**Tuning the maximum atomic spin moment of Fe2CoNiB4 (Pm) by biaxial strain in the (001) plane**

Using the unnamed code and PBE, a series of runs was performed on Fe2CoNiB4 (Pm) to locate the biaxial strain in the (001) plane at which its maximum atomic spin moment equals 0.79 μB within 0.01 μB. The setting may take the values -2, -1, 0, +1 and +2 % and no others.

Starting at −2 %, the calculation returns 0.95 μB.

The value from the first run, taken at an end of the range, was too high. Since the search cannot go further in that direction, it proceeds to −1 %, where the value is 0.90 μB.

A linear estimate from the last two results places the target near +1.2 %, so the next run is made at +1 %, yielding 0.79 μB.

This agrees with the target of 0.79 μB within the tolerance, and the search ends after three runs.